Here we look for a strain along [001] under uniaxial stress that brings the minimum direct gap of Y2ScInN4 (C2/m) to 1.34 eV. The tolerance is 0.01 eV. The runs use PBEsol in FLEUR MaX-R8.1. Pick from -2.4, -1.2, 0, +1.2 and +2.4 %. Those are the only settings we can run.

First run: at 0 %, we get 1.37 eV. Too high. We do not yet know which way the setting should move. A second run at +1.2 % gives 1.42 eV. Draw a straight line through the last two results. It hits the target near -0.7 %. We run at -1.2 %, the closest setting we have, and get 1.34 eV. Good, that is within the tolerance. No more runs are needed.